### Hf3Pt (P6_3/mmc): pressure required for a target volume per atom

Search over the pressure for Hf3Pt (P6_3/mmc), target volume per atom 18.64 Å³, tolerance 0.06 Å³. Method PBEsol, program GPAW. Only the following settings are open for runs: 0, 2.5, 5 and 10 GPa.

Starting at 0 GPa, the result is 19.25 Å³. So far the value is too high. The next run uses 2.5 GPa, chosen because pressure lowers the volume per atom. It gives 18.94 Å³. Straight-line estimate: 4.9 GPa. Next run at the nearest available setting, 5 GPa. Result 18.66 Å³. That meets the target 18.64 Å³ within tolerance. Search stopped after three runs.